We want the strain along [100] under uniaxial stress at which Y2Sc3N5 (C2/m) has a volume per atom of 12.567 Å³. A tolerance of 0.020 Å³ is allowed. The runs use PBEsol in Quantum ESPRESSO. Only -3, -1.5, 0, +1.5 and +3 % can be used as settings.

First run: 0 %. Result: 12.441 Å³. The current result is too low. We know that stretching a crystal usually gives it more volume. So we move to +3 %. The result there is 12.677 Å³. A straight line through the last two runs reaches the target at about +1.6 %. The nearest available setting is +1.5 %. It gives 12.556 Å³. This is within the tolerance. The search ends after three runs.